# On the pressure required for a given electronic permittivity in ScInN2 (R-3m)

This page records a search for the pressure that brings the electronic permittivity of ScInN2 (R-3m) to 8.07 (tolerance 0.01), using r2SCAN as implemented in the unnamed code. Only the following settings can be computed: 0, 2, 4, 6 and 8 GPa.

The value obtained at 0 GPa, the starting point, is 8.13.

With the first run at the outermost setting and its value too high, only settings on the opposite side are left to consider. The next run, at 2 GPa, gives 8.07.

As this lies within the tolerance around the target value, 8.07, the search stops here after two runs.